Our question concerns GaIn3P4 (Pm): which share of In replaced by Al yields a lattice parameter b of 3.998 Å within 0.010 Å? We proceed by running PBEsol calculations in SIESTA. Since calculations could be done at 0, 33.3, 66.7 and 100 % only, the question must be answered among these values.

A first calculation at 0 % yields 4.082 Å. The first run used a setting at the end of the available range, and its result was too high. Only settings on one side therefore remain, and the next to try is 66.7 %, which gives 3.936 Å. Drawing a straight line through the last two results, we expect the target near 38 %. We therefore run at 33.3 %, the closest available setting, and obtain 4.001 Å. We have thus reached 3.998 Å within the tolerance, and the search finishes here.